At which strain along [001] under uniaxial stress does the density of Mg2C (antifluorite) come to 2.681 g/cm³, within 0.005 g/cm³? Calculations with LDA in GPAW answer this. Calculations can be carried out for -3.6, -2.4, -1.2 and 0 % only, and at no other setting.

The search starts at 0 %, which gives 2.619 g/cm³. The current value is too low. Since stretching a crystal usually lowers its density, the next run uses -1.2 %. It gives 2.650 g/cm³. By a linear estimate, the target lies at about -2.4 %. Running at the nearest available setting, -2.4 %, gives 2.681 g/cm³. This is within tolerance of the target, and the search ends.

The table below lists every run described above, in order of execution.

<table>
<tr><th>strain (%)</th><th>density (g/cm³)</th></tr>
<tr><td>0</td><td>2.619</td></tr>
<tr><td>-1.2</td><td>2.650</td></tr>
<tr><td>-2.4</td><td>2.681</td></tr>
</table>